The aim is to find the strain along [11-20] under uniaxial stress at which MgZnO2 (R-3m) has a volume per atom of 9.238 Å³, to within 0.005 Å³. Calculations use rigid-ion Morse in LAMMPS. The setting can take the values -1, -0.5, 0, +0.5 and +1 %, and runs at intermediate settings are not possible.

Starting from 0 %, the calculation returns 9.286 Å³.

The current result is too high, and stretching a crystal usually gives it more volume. The search accordingly continues with -1 % and obtains 9.240 Å³.

That meets the target of 9.238 Å³ within the tolerance. The search ends after two runs.